The aim is to find, among 14 crystals of space group R-3m that contain copper, a crystal with a Fermi velocity of 5.491 ×10⁵ m/s, allowing 0.200 ×10⁵ m/s. Calculations with WC in FLEUR are done for one candidate after another. The crystal structures entering these calculations had been relaxed with PBEsol in a prior step. We start from the mean atomic mass of the candidates, which is known and listed here.

```
candidate  mean atomic mass (u)
AlNiCu2                    53.2
ZrCu                       77.4
CoCuS2                     46.6
CoCu3                      62.4
TiCuO2                     35.9
Cu3Au                      96.9
CuW                       123.7
NbCu                       78.2
AlCu2Pt                    87.3
NiCu2Ag                    73.4
AlCoCu2                    53.3
TiCu                       55.7
AlCu                       45.3
Cu3Pt                      96.4
```

The choice of candidates is guided by earlier results for crystals of space group R-3m that contain copper, in which a higher mean atomic mass usually came with a higher Fermi velocity.

A first calculation on AlNiCu2 yields 4.211 ×10⁵ m/s. That falls short of the target, which points to a higher mean atomic mass. The next candidate is CoCu3 (62.4 u), and it yields 4.249 ×10⁵ m/s. Being below the target, this result leads us to NiCu2Ag, which has a higher mean atomic mass of 73.4 u. The calculation returns 5.318 ×10⁵ m/s. Since this result falls within the tolerance, this is the crystal that was sought, found after three runs.